This entry seeks a crystal with a density of states near the Fermi level of 0.25 states/eV per atom, within 0.03 states/eV per atom, among 14 crystals that contain manganese. Each candidate is calculated in turn with r2SCAN, using GPAW.

The following table gives, for each candidate, the volume per atom as found in earlier calculations.

\begin{tabular}{lr}
\hline
candidate & volume per atom (Å³) \\
\hline
MnAl2 (P4/mmm) & 16.35 \\
MnAlAu2 (Heusler) & 16.25 \\
MnPtGe (P4\_2/mmc) & 17.86 \\
MnCdTe2 (P-3m1) & 26.71 \\
MnFeNi (P3m1) & 10.34 \\
MnFePt6 (P4/mmm) & 14.95 \\
Mn2AlCo4Ge (P4/mmm) & 11.49 \\
MnGaNi2 (Heusler) & 12.05 \\
MnRh (CsCl type) & 14.04 \\
TiMn2Ga5 (I4/mmm) & 14.56 \\
MnAlCu2 (Heusler) & 13.01 \\
Mn2Cd2Te3Se (P3m1) & 25.46 \\
MnNi (CsCl type) & 12.55 \\
SrMnCuAs2 (I-4m2) & 20.69 \\
\hline
\end{tabular}

Among crystals that contain manganese, a larger volume per atom has mostly gone with a lower density of states near the Fermi level in earlier results, and the choice is guided by this. The first candidate is MnNi, with a density of states near the Fermi level of 0.53 states/eV per atom. With the result above the target, MnAl2 follows, having a volume per atom of 16.35 Å³, which is larger. Its result is 0.42 states/eV per atom. Linear estimation from the last two results points to a volume per atom near 22.22 Å³. SrMnCuAs2, whose volume per atom is 20.69 Å³, is the closest left, and it gives 0.23 states/eV per atom. As the value meets the target of 0.25 states/eV per atom within the tolerance, the search ends with this crystal.